Using r2SCAN in VASP 6.6.1, we will search for the pressure at which the lattice parameter b of LaGa2Ni (Cmmm) comes to 17.0967 Å, allowing a deviation of 0.0200 Å. Keep in mind that runs can only be done at the following settings: 0, 3, 6, 9 and 12 GPa.

As a first run, we take 3 GPa. This gives 17.4302 Å.

So far the value is too high. Since pressure usually shortens the lattice parameters, the next setting should lie on the side this points to, so we try 9 GPa. It gives 17.1875 Å.

From the last two runs, a linear estimate puts the target at roughly 11.2 GPa. We take 12 GPa, the nearest available setting, and obtain 17.0869 Å.

Since this lies within the tolerance, no further runs are needed.

For reference, here are all the runs from this walkthrough, listed in the order they were carried out.

```
pressure (GPa),b (Å)
3,17.4302
9,17.1875
12,17.0869
```